Question: at which biaxial strain in the (100) plane does the minimum direct gap of SnO2 (rutile) reach 3.158 eV, within 0.020 eV? Calculations with HSE06 in VASP are used to answer it. Runs are possible only at the following settings: -2.25, -1.5, -0.75 and 0 %.

Run 1 is made at 0 %. Result: 2.899 eV. The first run used the outermost setting and gave a value that is too low. Only settings on one side remain, so the next run uses -0.75 %. It gives 2.993 eV. A straight line through the two latest results gives about -2.07 %. The nearest setting that can be used is -2.25 %. It gives 3.199 eV. The runs at -2.25 % and -0.75 % lie on either side of the target. A run at -1.5 %, between them, yields 3.092 eV. The search stops here without success. 3.158 eV falls between the results for -2.25 % and -1.5 %, which are adjacent settings, and neither comes within the tolerance. The nearest value, 3.199 eV, belongs to -2.25 %. Interpolating linearly gives about -1.96 % for the target.